The lattice parameter a of LaLuAl2O6 (P-3m1) is to be brought to 3.509 Å (tolerance 0.004 Å) by varying the pressure. Each run uses PBEsol in GPAW. Available settings for the runs: 0, 3, 6, 9 and 12 GPa. No other values can be run.

The first calculation, at 0 GPa, yields 3.536 Å. The value is too high. Pressure usually shortens the lattice parameters, so the search moves to 3 GPa, which gives 3.511 Å. That meets the target 3.509 Å within tolerance. Search stopped after two runs.